### Selenium-doped crystals that contain oxygen: finding a match for a target change in volume per atom

Which of these 10 selenium-doped crystals that contain oxygen has a change in volume per atom of 0.856 %, within 0.200 %? We find out by calculating change in volume per atom for one candidate after another with PBE in VASP 6.6.1.

From earlier calculations we already know the distance to the site's neighbours for every candidate. The table lists them.

| candidate | crystal structure | defect | mean distance to neighbours (Å) |
|---|---|---|---|
| NaLiCl2O8 | Amm2 | Se-doped, cell of 24 atoms | 1.67 |
| LuBi2ClO4 | P4/mmm | Se-doped, cell of 32 atoms | 3.62 |
| Al2CO | Ima2 | Se-doped, cell of 32 atoms | 2.36 |
| SiGe3N4O2 | P1 | Se-doped, cell of 30 atoms | 2.40 |
| Si2N2O | Cmc2_1 | Se-doped, cell of 30 atoms | 2.35 |
| CsRbCl2O6 | R3m | Se-doped, cell of 30 atoms | 1.69 |
| GdBrO | P4/nmm | Se-doped, cell of 24 atoms | 3.78 |
| Cu3AuSO | R3m | Se-doped, cell of 24 atoms | 2.29 |
| ZrSO | P2_13 | Se-doped, cell of 24 atoms | 2.98 |
| CaH2CClO3 | C2/m | Se-doped, cell of 32 atoms | 2.26 |

Earlier results for selenium-doped crystals that contain oxygen show that those with a larger distance to the site's neighbours mostly have a smaller change in volume per atom. We can use that to guide the choice. We begin with Se-doped Si2N2O and get a change in volume per atom of 3.409 %. Too high. Next is Se-doped ZrSO, whose distance to the site's neighbours is larger at 2.98 Å, and it gives 0.862 %. So the search stops here: this crystal is the one, found after two runs.